Target mean nearest-neighbour distance of TiPd2PtSi4 (Pm): scan over shear strain between [010] and [001]

This search looked for the shear strain between [010] and [001] at which TiPd2PtSi4 (Pm) had a mean nearest-neighbour distance of 2.4870 Å, within 0.0007 Å. All runs used PBE in VASP 6.6.1. Runs were limited to 0, +2.25, +4.5 and +6.75 %, and the answer was sought among these settings only.

We started at +6.75 %, which gave 2.4755 Å.

The opening run sat at one end of the range of settings, and its result was too low. That left settings on one side only, and the run at +4.5 % that followed gave 2.4807 Å.

The last two runs, joined by a straight line, pointed to about +1.8 %. The next run was therefore made at +2.25 %, the nearest available setting, and gave 2.4857 Å.

The change was in the right direction but too small, so we went on to 0 % and obtained 2.4890 Å.

The target of 2.4870 Å lay between the results for 0 % and +2.25 %, but neither came within the tolerance. The closest was +2.25 %, with 2.4857 Å. A straight line between the two results reached the target at about +1.4 %.